## Finding the share of N replaced by C that gives TiNb3N4 (Imm2) the wanted lattice parameter c

The question was at which share of N replaced by C the lattice parameter c of TiNb3N4 (Imm2) comes to 5.107 Å, within 0.002 Å. I answered it by calculations with MACE-MPA-0 in MACE 0.3.16. Runs are possible only at the following settings: 0, 5, 12.5 and 25 %.

I began at 5 %, which gave 5.115 Å. This value is too high. As one run does not show which way to go, I tried 25 % next, which gave 5.147 Å.

Since the last step led away from the target, I went to the other side, to 0 %, obtaining 5.107 Å. With this result the target is met within the tolerance, after three runs.

All runs referred to so far appear in the table below, in the sequence in which they were performed.

| share replaced (%) | c (Å) |
|---|---|
| 5 | 5.115 |
| 25 | 5.147 |
| 0 | 5.107 |